**Static permittivity of SiGeO4 (Cmmm) as a function of strain along [010] under uniaxial stress**

At which strain along [010] under uniaxial stress does the static permittivity of SiGeO4 (Cmmm) come to 13.9, within 0.2? Calculations with PBEsol in VASP are used to answer this. Only the following settings can be computed: 0, +1, +2 and +3 %.

At +1 %, the first calculation gives 12.8.

This is below the target, and one run does not show which direction raises it, so a second run is made at 0 %. It gives 12.2.

A straight line through the last two runs reaches the target at about +2.8 %. The nearest available setting is +3 %, which gives 15.5.

A linear estimate based on the last two runs gives roughly +1.5 %. The next run uses +2 %, nearest to that, and yields 13.8.

With this result the target of 13.9 is met within the tolerance, after four runs in total.